At which share of In replaced by Al does the formation energy of In2PO5 (P-1) reach −2.26 eV/atom, within 0.03 eV/atom? This is answered here by calculations with r2SCAN in VASP 6.6.1. Calculations are available only at the following settings: 0, 25, 50, 75 and 100 %.

At 0 %, the starting point, the result is −2.14 eV/atom.

The search began at one boundary of the settings, where the value proved too high. Moving to the only side left, it tries 25 % and finds −2.27 eV/atom.

That result is close enough to the target of −2.26 eV/atom, and no further runs are needed.

Exactly −2.26 eV/atom would lie at about 23.1 %, according to an interpolation between the runs.